### Exercise: tuning the shortest interatomic distance of HgF2 (fluorite) through the shear strain ε_xy

The shortest interatomic distance of HgF2 (fluorite) depends on the shear strain ε_xy. We look for the shear strain ε_xy at which it equals 2.381 Å, within 0.002 Å. All runs use PBEsol in the unnamed code. Only the settings 0, +0.29, +0.57, +0.86, +1.14, +1.43, +1.71 and +2 % are available for the calculations.

At 0 %, the calculation gives 2.398 Å. The first setting lies at the end of the range. Its value is too high. So the search continues on the one side that is left, with +0.86 %. This gives 2.385 Å. A straight line through the last two runs reaches the target at about +1.12 %. The nearest available setting is +1.14 %. It gives 2.381 Å. That is close enough to 2.381 Å. No further run is needed.